Runs with PBE+D3(BJ) in VASP are used to find the strain along [001] under uniaxial stress that brings the uniaxial stress of ReMoS4 (C2/m) to -3.3 GPa, within 0.3 GPa. The choice is limited to -2, -1, +1 and +2 %, since runs are possible only there.

At +1 %, the first run gives 1.5 GPa. -2 % comes next and gives -3.3 GPa. It was chosen because the value so far is too high and more stretching needs more tensile stress. That lies close enough to the target of -3.3 GPa, and the search stops here.